This section traces a search for the share of Sr replaced by Cs at which the lattice parameter a of Sr (bcc) equals 4.76 Å, within 0.01 Å, based on PET-OMAD-S calculations performed in UPET 0.3.1. It should be kept in mind that the calculations were restricted to 0, 3.12, 6.25 and 12.5 %.

Starting at 6.25 %, the result is 4.72 Å.

The value lies below the target. Since one run alone cannot show the direction, we try 3.12 % next and obtain 4.70 Å.

Fitting a straight line to the last two results gives an estimate of about 12.5 %. The nearest available choice is 12.5 %, where the calculation returns 4.77 Å.

With the result now inside the tolerance, the search ends. It required three runs in all.